**Finding the pressure that gives ZnTe (wurtzite) a target band gap**

The task was to determine at which pressure ZnTe (wurtzite) has a band gap of 1.554 eV to within 0.010 eV. I answered it with LDA runs in GPAW 26.7.0. Only the settings 0, 2, 4 and 6 GPa are open to me for calculations.

I began with a run at 0 GPa, which gave 1.380 eV.

I started at the end of the available range and got a value that was too low. That leaves only the settings on one side, and I continued with 4 GPa, which gave 1.602 eV.

Since 0 GPa and 4 GPa bracket the target, I tried 2 GPa, between them, and got 1.548 eV.

The result lies within the tolerance of the target, so no further runs are needed.